## CaF2 (fluorite): finding the strain along [001] under uniaxial stress that gives a target band gap

To find the strain along [001] under uniaxial stress at which CaF2 (fluorite) has a band gap of 7.41 eV, within 0.01 eV, a series of PBE+D2 calculations was run in Quantum ESPRESSO. The crystal structures used here had been relaxed beforehand with PBEsol. Only the settings 0, +1, +2 and +3 % were available for the runs.

The first run, at +2 %, gives 7.28 eV.

To learn which way the value moves, a second run is made at +1 %, since the result so far is too low. This run gives 7.35 eV.

From the last two runs, a linear estimate puts the target at about +0.1 %. The closest setting available is 0 %, and there the result is 7.41 eV.

The result lies within the tolerance, and the search is complete after three runs.